Search over pressure for a target lattice parameter a of TiC (rock salt)

The task is to find the pressure at which the lattice parameter a of TiC (rock salt) reaches 4.288 Å, within 0.002 Å. This is determined by calculations with PBE in CP2K 2026.2. Calculations are available only at the following settings: 0, 3, 6 and 9 GPa.

The search starts at 0 GPa, with a result of 4.336 Å. The current result is too high. Since pressure usually shortens the lattice parameters, the next run uses 6 GPa, on the side this indicates. It gives 4.303 Å. A straight line through the last two points meets the target at about 8.7 GPa, so the next run is at 9 GPa, the nearest available setting. It gives 4.288 Å. This meets the target of 4.288 Å within the tolerance, and the search stops here.